### The longitudinal speed of sound of crystals that contain aluminium: a targeted search

Among 8 crystals that contain aluminium, a crystal is sought whose longitudinal speed of sound equals 7.87 km/s to within 0.20 km/s. Candidates are calculated one after the other with LDA in VASP. Values of the volume per atom, known from earlier calculations, are tabulated below for all candidates.

```
candidate   structure  volume per atom (Å³)
Al4PN3          P-43m                  12.4
ScAlN2         P4/mmm                   9.7
TaMnAlIr        F-43m                  13.7
AlCo3      Cu3Au type                  10.4
Cs2NaAlF6       Fm-3m                  14.7
Sc2AlInO6          R3                  10.7
TiAlN2         P4/mmm                   8.7
AlGaIn2O6          R3                  10.6
```

For crystals that contain aluminium, earlier results indicate that the longitudinal speed of sound is mostly lower where the volume per atom is larger. The choice of the next candidate follows this.

Starting with TiAlN2, the calculation gives a longitudinal speed of sound of 10.74 km/s. The result lies above the target. Moving to a larger volume per atom, the next candidate is Sc2AlInO6, at 10.7 Å³, and it gives 7.94 km/s. The search is complete, since this crystal meets the target, 7.87 km/s.